### Choosing the pressure that gives W2MoS9 (Cmmm) a target lattice parameter b

We search for the pressure that gives W2MoS9 (Cmmm) a lattice parameter b of 15.7407 Å within 0.0200 Å. The lattice parameter b is calculated with PBE in SIESTA. Only the settings 0, 1, 2, 3 and 4 GPa are available for calculation.

Run 1 is at 0 GPa and gives 15.8225 Å. The last result was too high. The relevant physical fact is that pressure usually shortens the lattice parameters. Accordingly, 2 GPa was chosen next. This run gave 15.6630 Å.

A linear estimate gives about 1.0 GPa. The nearest setting that can be used is 1 GPa. It gives 15.7412 Å. The target is met within the tolerance. The search ends with this run.

The runs described above are summarized below in the order in which they were performed.

| pressure (GPa) | b (Å) |
|---|---|
| 0 | 15.8225 |
| 2 | 15.6630 |
| 1 | 15.7412 |